This search sought the biaxial strain in its plane giving Hf2TiSe3S3 (single layer) a band gap of 0.54 eV, within 0.01 eV. All runs used PBE with GPAW. Runs were possible only at 0, +1, +2 and +3 %.

The search started at +1 %, which gave 0.45 eV.

Too low, but one point did not fix the direction. A second run at 0 % gave 0.36 eV.

A linear estimate from the last two runs put the target near +2.0 %. The run at +2 %, the closest setting available, gave 0.54 eV.

That met the target of 0.54 eV within the tolerance, which closed the search.

All runs described above are listed below in the order in which they were made.

```
strain (%)  band gap (eV)
1                    0.45
0                    0.36
2                    0.54
```